The question is which of 8 crystals that contain rubidium has an effective electron mass of 0.35 mₑ, within 0.01 mₑ. The effective electron mass is calculated for one candidate at a time with rSCAN in GPAW.

For each candidate we already have the band gap from earlier calculations:

```
candidate,structure,band gap (eV)
Rb2Se,antifluorite,2.13
RbKF2,P4/mmm,6.40
RbF,rock salt,6.37
RbK3F4,Pm-3m,6.52
Rb2S,antifluorite,2.31
Rb2Te,antifluorite,2.19
Rb3KF4,Pm-3m,6.37
RbI,rock salt,4.36
```

Earlier results for crystals that contain rubidium suggest that a larger band gap usually goes with a larger effective electron mass, and we use that to guide the choice. I started with Rb3KF4, whose effective electron mass comes out as 0.49 mₑ. Too high, so the next choice is Rb2Te, whose band gap is smaller at 2.19 eV. The result is 0.31 mₑ. The value is below the target. A crystal with a larger band gap is needed, so I took Rb2S (band gap of 2.31 eV), and it gives 0.35 mₑ. So Rb2S is the answer, with 0.35 mₑ. In total this needed three runs.